Finding a target formation energy among crystals that contain niobium

This search goes through 14 crystals that contain niobium to find one with a formation energy of −1.104 eV/atom within 0.070 eV/atom. Candidates are calculated one by one using PBE in CP2K. For each candidate, the mean nearest-neighbour distance is known from previous calculations:

```
candidate   structure  mean nearest-neighbour distance (Å)
HfNb4C2N3         R3m                                 2.22
TaNbO5             Cm                                 1.88
TiTa2NbRu4       Cmmm                                 2.70
HfNbN2           Pmmn                                 2.24
TiNbSn2O6      P4/mmm                                 2.15
TaNb3N4          C2/m                                 2.15
TaNbS5             Pm                                 2.39
TaNb3Co12      P4/mmm                                 2.57
ZrNbC2         P4/mmm                                 2.30
Ta3NbCN3           Cm                                 2.01
Zr2NbCN2         I4mm                                 2.24
NbGaO4           Cmmm                                 2.00
Ta4NbC5        I4/mmm                                 2.22
Ti3Nb2Al11       P4mm                                 2.77
```

For crystals that contain niobium, earlier results suggest that the mean nearest-neighbour distance and the formation energy rise together: a larger mean nearest-neighbour distance mostly means a higher formation energy. The choice of candidate follows this rule.

The search begins with Ta4NbC5. Its formation energy is −0.708 eV/atom. We are above the target. The next crystal, TaNb3N4, has a smaller mean nearest-neighbour distance (2.15 Å) and gives −1.059 eV/atom. This crystal meets the target of −1.104 eV/atom within the tolerance, so we stop after two runs.